A search was made among 13 crystals of space group P3m1 for a mean nearest-neighbour distance of 2.7302 Å, within 0.0200 Å, with each candidate calculated in turn using PBE in Quantum ESPRESSO.

The candidates are listed below together with their mean atomic mass, which was known in advance.

| candidate | mean atomic mass (u) |
|---|---|
| Cu7SiGe | 60.62 |
| BaAlSiH | 48.35 |
| SiGe2Sn3 | 88.25 |
| Sc2GaInN4 | 41.31 |
| MgZn2Cd3O6 | 49.02 |
| Sc2TaNbN4 | 52.47 |
| GaInBiP | 106.12 |
| Ge2SnPb | 117.79 |
| SiGe3 | 61.49 |
| InNiAgPd | 96.95 |
| YAlInN3 | 45.45 |
| YAlGaN3 | 37.94 |
| Ga4Sb3As | 89.89 |

Earlier work on crystals of space group P3m1 had shown a general tendency for a higher mean atomic mass to accompany a larger mean nearest-neighbour distance, and the search followed this tendency.

The search began with SiGe2Sn3, which gave a mean nearest-neighbour distance of 2.5999 Å.

Being too low, the result led to the choice of GaInBiP, a crystal with a higher mean atomic mass of 106.12 u, which yielded 2.6251 Å.

To raise the result, a candidate with a higher mean atomic mass was selected, namely Ge2SnPb (117.79 u). It gave 2.7228 Å.

This crystal satisfied the requirement of 2.7302 Å, and the search closed after three runs.